# Among crystals that contain aluminium, one crystal with the wanted effective hole mass

Here, 9 crystals that contain aluminium are candidates for an effective hole mass of 0.16 mₑ, with a tolerance of 0.04 mₑ. Their effective hole masses are calculated singly with PBEsol, run in GPAW, until one fits.

For each candidate, the minimum direct gap is already known from previous calculations:

```
candidate    structure  minimum direct gap (eV)
YAl2N3          Cmc2_1                      2.4
Al3InAs4          Amm2                      1.1
AlInP2          Pmn2_1                      1.5
Y2ScAlO6           R-3                      4.4
K4TaAlCl12        R-3m                      1.3
Al2HgTe4           I-4                      1.2
Al3In2SbAs4        R3m                      0.3
AlHO2           Pmn2_1                      5.9
Al8SbAs7            Pm                      1.2
```

In crystals that contain aluminium, as earlier calculations show, a larger minimum direct gap mostly coincides with a larger effective hole mass. The search takes this tendency as its guide. For AlHO2, the first crystal examined, the result is 1.12 mₑ. Since the value is too high, the next candidate should have a smaller minimum direct gap. YAl2N3, with 2.4 eV, gives 1.28 mₑ. With YAl2N3, the value moved in the wrong direction, a reminder that the minimum direct gap is only a rough guide. The search proceeds. With the value above the target, Al3In2SbAs4 is chosen for its smaller minimum direct gap of 0.3 eV. Its result is 0.13 mₑ. Al3In2SbAs4 meets the target with 0.13 mₑ, after three runs.